Calculations with MACE-MPA-0, carried out in MACE, are used to find the biaxial strain in the (001) plane at which NbSbO5 (Cc) has a volume per atom of 12.286 Å³, to within 0.020 Å³. At settings other than -2.4, -1.6, -0.8 and 0 %, no runs could be done.

A first run is made at −1.6 %. It gives 12.151 Å³.

It is known that stretching a crystal usually gives it more volume. With the current value too low, the search therefore moves to 0 %, where the result is 12.405 Å³.

A straight line through the last two runs reaches the target at about −0.75 %. The nearest available setting is −0.8 %, which gives 12.277 Å³.

With this value the tolerance is met, and the search is complete.